Screening point defects in crystals that contain tantalum by defect formation energy

The question is which of 11 point defects in crystals that contain tantalum has a defect formation energy of 1.250 eV, to within 0.090 eV. We answer it with SevenNet-l3i5 calculations in SevenNet 0.13.0, one candidate at a time. For each candidate, the maximum shift of a host atom is known from earlier calculations and appears in the table below.

| candidate | crystal structure | defect | max. shift of a host atom (Å) |
|---|---|---|---|
| TaNb5AsP5 | Cm | As-on-Nb antisite (site 5 of 5), cell of 36 atoms | 0.2 |
| Sc2Ta2GaAs | F222 | Ga-on-As antisite, cell of 36 atoms | 0.1 |
| ScTaFeCo | P4mm | Sc vacancy, cell of 31 atoms | 0.2 |
| Li2TaNbO6 | R3 | Nb-on-Li antisite (site 2 of 2), cell of 40 atoms | 0.2 |
| TaMo | R-3m | Mo-on-Ta antisite (next to 2 Mo and 6 Ta), cell of 32 atoms | 0.0 |
| TiTaSi4 | F222 | Si-on-Ta antisite, cell of 48 atoms | 0.1 |
| Ta4GaSe8 | F-43m | Ga-on-Se antisite (3-fold site), cell of 26 atoms | 0.1 |
| Ta2WMoN4 | P3m1 | W-on-Ta antisite (site 2 of 2), cell of 32 atoms | 0.1 |
| TaNbVN3 | P3m1 | Ta vacancy, cell of 23 atoms | 0.1 |
| TaSi3C4 | P3m1 | C vacancy (site 2 of 4), cell of 31 atoms | 0.4 |
| TaWMo2N4 | P3m1 | Ta vacancy, cell of 31 atoms | 0.1 |

The choice follows a trend from earlier results for point defects in crystals that contain tantalum: those with a larger maximum shift of a host atom mostly show a higher defect formation energy.

The search begins with the Nb-on-Li antisite in Li2TaNbO6, which yields 2.647 eV. Being above the target, this points to a crystal with a smaller maximum shift of a host atom, and the Ga-on-As antisite in Sc2Ta2GaAs, at 0.1 Å, yields 1.240 eV. This crystal therefore matches the target of 1.250 eV, and the search stops after two runs.